### Adjusting biaxial strain in the (0001) plane to reach a set density for Mn6PtIr (P-6m2)

Objective: a density of 12.65 g/cm³ ± 0.02 g/cm³ for Mn6PtIr (P-6m2), reached by adjusting the biaxial strain in the (0001) plane. Method: PET-OMat-S, run in UPET. The available settings are limited to 0, +0.5, +1 and +1.5 %, and no runs are possible in between.

A first run at 0 % gives a value of 12.68 g/cm³. The result so far is too high, and stretching a crystal usually lowers its density. On that basis the search continues with +0.5 %, which returns 12.60 g/cm³. Outcome: no setting found. The results for the neighbouring settings 0 % and +0.5 % enclose the target, 12.65 g/cm³, but each lies outside the tolerance. Of the two, 0 % comes closest with 12.68 g/cm³, and interpolating linearly gives the target at roughly +0.19 %.